The question was at which biaxial strain in the (11-20) plane the strain normal to the plane of HfVPtSe6 (P3m1) reached 1.27 %, within 0.10 %. We answered it with PBE+D3(BJ) calculations in GPAW. We could run the calculations at -2, -1, +1 and +2 % and at no other settings.

At +2 %, the first run gave -0.95 %. So far the result was too low. It is known that a crystal that is stretched in a plane usually gets thinner across it. That pointed to -1 % as the next setting. The run gave 0.62 %. The linear estimate from the last two runs was about -2.2 %. The nearest setting we could use was -2 %. There the value was 1.22 %. The target was 1.27 %, and this result fell within the tolerance. The search ended.